Calculations with r2SCAN in Quantum ESPRESSO 7.5 were used to find the pressure that brings the band gap of AlBN2 (P-6m2) to 2.80 eV within 0.04 eV. Structural relaxation was carried out beforehand with PBE+D3(BJ). Within this data set, the setting takes the values 0, 1.5, 3 and 4.5 GPa only.

At 3 GPa, the first calculation yields 2.58 eV. Since the result falls short of the target and one run does not indicate the direction, a second calculation was made at 4.5 GPa. It yields 2.46 eV.

Drawing a straight line through the last two points places the target at about 0.3 GPa. The run at 0 GPa, the nearest available setting, gives 2.90 eV. A straight line through the last two runs reaches the target at about 1.0 GPa. The nearest available setting is 1.5 GPa, which gives 2.72 eV. Neither 0 GPa nor 1.5 GPa, which are neighbouring settings, gives a result within the tolerance of the target, although the target of 2.80 eV lies between their results. The closer of the two is 1.5 GPa, at 2.72 eV. The target would be reached at about 0.8 GPa on a straight line between them.